I searched 10 crystals of space group P-62m for a Young's modulus of 22.0 GPa within 4.0 GPa. The Young's modulus of each candidate was computed individually with MACE-MPA-0 in MACE.

Earlier calculations provide the following values of the volume per atom for the candidates.

| candidate | volume per atom (Å³) |
|---|---|
| Ta2WN3 | 11.0 |
| Sc3CuSe2S3 | 30.0 |
| MnPdSi | 14.0 |
| LaInPd | 24.6 |
| InAg5 | 18.7 |
| Zr6ZnSb2 | 21.8 |
| Ti2W3SiC6 | 11.7 |
| Sc10Si3Ge3 | 20.0 |
| LaInAu | 26.0 |
| Zr6FeS2 | 18.3 |

Earlier results for crystals of space group P-62m show that those with a larger volume per atom mostly have a lower Young's modulus, and I used this to guide the choice. A first calculation for Sc10Si3Ge3 gave 152.2 GPa. The value was too high. Sc3CuSe2S3 has a larger volume per atom (30.0 Å³) and gave 23.6 GPa. That places the crystal within the tolerance, and the search among the candidates ended there.